Among 11 crystals of three elements, the task is to identify a crystal whose minimum direct gap equals 2.75 eV within 0.10 eV. Each candidate in turn is calculated with LDA in VASP 6.6.1. The crystal structures used here had been relaxed beforehand with r2SCAN.

The following table gives the mean atomic mass of each candidate, which is known beforehand.

| candidate | structure | mean atomic mass (u) |
|---|---|---|
| YCuO2 | R-3m | 46 |
| Al2Ga3N5 | Imm2 | 33 |
| Ca2SiO4 | Pnma | 25 |
| Pb3Se2S | Immm | 135 |
| Mg2SeS | P3m1 | 40 |
| Pb2SeS | R-3m | 131 |
| BSbO4 | I4_1/amd | 33 |
| Si2SnO6 | C222 | 30 |
| La4NiO8 | Cmmm | 57 |
| InAlN2 | P3m1 | 42 |
| BeHg2S3 | Imm2 | 84 |

Among crystals of three elements, earlier results show that those with a higher mean atomic mass mostly have a smaller minimum direct gap. This trend guided the choice of candidates.

Starting with BeHg2S3, the calculated minimum direct gap is 0.41 eV.

Since the result lies below the target, the next candidate should have a lower mean atomic mass. This is Ca2SiO4, with 25 u, and its calculation gives 4.18 eV.

A straight line through the last two results puts the target at a mean atomic mass of about 47 u. Of the remaining candidates, YCuO2 comes nearest, with 46 u, and it gives 2.70 eV.

This value meets the target within the tolerance, so this crystal is the one being looked for.